### Finding the biaxial strain in the (0001) plane at which MoS2 (R3m) reaches a target maximum zone-centre phonon frequency without LO shift

For MoS2 (R3m), we look for the biaxial strain in the (0001) plane that gives a maximum zone-centre phonon frequency without LO shift of 463.3 cm⁻¹ within 0.6 cm⁻¹. Each run is a calculation with LDA in CP2K. Each run must use one of the following settings: 0, +0.75, +1.5 and +2.25 %.

We begin at 0 % and obtain 471.2 cm⁻¹.

An initial value above the target, obtained at the limit of the range, left settings on only one side to try. Next was +1.5 %: 463.4 cm⁻¹. Since this is within the tolerance, the search is complete.